# Tuning the mean nearest-neighbour distance of In2AsP (P3m1) by biaxial strain in the (0001) plane

At which biaxial strain in the (0001) plane does the mean nearest-neighbour distance of In2AsP (P3m1) reach 2.5929 Å, within 0.0010 Å? This was determined by r2SCAN calculations in the unnamed plane-wave code. Calculations are available only at 0, +1, +2 and +3 %.

The value obtained at 0 %, the starting point, is 2.5840 Å.

The result up to this point is too low. Given that stretching a crystal usually moves its atoms apart, the setting +2 % is taken next, and it gives 2.5996 Å.

According to a straight line through the last two values, the target should be met at roughly +1.1 %. The run at +1 %, the nearest setting available, gives 2.5928 Å.

The tolerance is satisfied with this run, which concludes the search after three runs.